Searching crystals that contain strontium for a target band gap

Using PBEsol in CP2K, we calculate the band gap of 11 crystals that contain strontium one after another until one reaches 3.6 eV within 0.1 eV. The table below lists the formation energy of each candidate from earlier calculations.

```
candidate   structure  formation energy (eV/atom)
Ba2SrHf3O9      P-3m1                     -3.5299
Sr5Se4O        I4/mmm                     -2.0725
Ba2SrHf3O9       Cmmm                     -3.5308
KSrNbBiO6       F-43m                     -2.1477
Sr2AgPt           R3m                     -0.3753
Sr3PCl3         Pm-3m                     -2.0386
Sr2WO4         I4/mmm                     -2.5985
SrPd2P2        I4/mmm                     -0.8523
Sr2ZrTiO6        I4/m                     -3.3096
Sr3SnTe4        Pm-3m                     -1.3186
SrSnCO           P3m1                     -0.7123
```

Earlier results for crystals that contain strontium show that those with a higher formation energy mostly have a smaller band gap, and this trend guides the choice among the candidates.

For Sr3SnTe4, the first candidate, we obtain a band gap of 0.6 eV. The value falls short of the target, and we choose Ba2SrHf3O9 (P-3m1), whose formation energy is lower at -3.5299 eV/atom. It gives 3.6 eV. This crystal therefore matches the target of 3.6 eV, and the search stops after two runs.